We want to find the biaxial strain in the (001) plane at which Sn2SeS (Amm2) has a mean nearest-neighbour distance of 2.6820 Å, give or take 0.0006 Å. To get there, we run rev-vdW-DF2 in Quantum ESPRESSO 7.5. Keep in mind that the choices are -1.5, -1, -0.5 and 0 %. We can't do a run at any other setting.

First try: 0 %, which gives 2.6696 Å. Here the first run already used the outermost setting and landed too low. With only one side left to try, we take -0.5 %, and the result is 2.6737 Å. The linear estimate from the last two runs puts the target at about -1.51 %. At -1.5 %, the nearest option, we get 2.6820 Å. So we're within the tolerance, and that ends the search.